The aim is to set the pressure so that NaCNO (R3m) reaches a mean nearest-neighbour distance of 1.491 Å, to within 0.002 Å. Calculations with r2SCAN in GPAW are used for this. Only a fixed set of settings is allowed: 0, 2, 4 and 8 GPa.

At 0 GPa, the starting point, the value is 1.503 Å.

The result so far is too high. Physics gives a guide here: pressure usually brings the atoms closer together. Following it, we choose 2 GPa and obtain 1.491 Å. That lies within the tolerance. The search is complete after two runs.